**Candidates among sheets that contain molybdenum with a prescribed electron affinity**

Which of 10 sheets that contain molybdenum has an electron affinity of 3.75 eV, within 0.08 eV? The electron affinity is calculated for one candidate at a time, with PBE+D3(BJ) in VASP 6.6.1.

For each candidate, the mean nearest-neighbour distance had already been calculated. These values are collected in the table below.

```
candidate          form  mean nearest-neighbour distance (Å)
WMoSe4         3 layers                               2.5321
MoSe2          3 layers                               2.5290
Mo2SeS3    single layer                               2.4206
WMoO4      single layer                               2.0377
W3MoS8     single layer                               2.4077
NbMoS4     single layer                               2.4213
TiWMoS6    single layer                               2.3962
WMoSe3S        2 layers                               2.4680
WMo2Se4S2  single layer                               2.4721
V2MoSiO10      2 layers                               1.6755
```

For sheets that contain molybdenum, earlier results indicate that the electron affinity mostly falls as the mean nearest-neighbour distance rises. Candidates were therefore chosen on this basis.

1. The first candidate is Mo2SeS3, and its electron affinity comes out as 4.00 eV.
2. With the result too high, WMo2Se4S2 is taken next, as its mean nearest-neighbour distance of 2.4721 Å is larger. It gives 3.75 eV.

The target 3.75 eV is thereby met, so this crystal was taken as the one looked for.